One candidate at a time, PBE calculations in VASP give the density of states near the Fermi level of 8 crystals that contain molybdenum, until one reaches 0.47 states/eV per atom within 0.02 states/eV per atom. Earlier calculations give the mean nearest-neighbour distance of each candidate, listed below.

```
candidate	structure	mean nearest-neighbour distance (Å)
HfMo3N4	P2/m	2.1947
MoP	WC type	2.4604
ReMo	Cmmm	2.7128
WMoSb2	P-6m2	2.7443
TaNb3Mo2C3	P3m1	2.1607
AlMo3	Pm-3n	2.5574
RhMo2	fluorite	2.5914
TaMo3As4	P-6m2	2.5757
```

Among crystals that contain molybdenum, a larger mean nearest-neighbour distance mostly goes with a higher density of states near the Fermi level, according to earlier results. This guides the choice of candidates.

The first run, for RhMo2, yields a density of states near the Fermi level of 1.19 states/eV per atom.

The result lies above the target. Next is HfMo3N4, whose mean nearest-neighbour distance of 2.1947 Å is smaller, and the calculation gives 0.45 states/eV per atom.

This crystal meets the target of 0.47 states/eV per atom, found after two runs.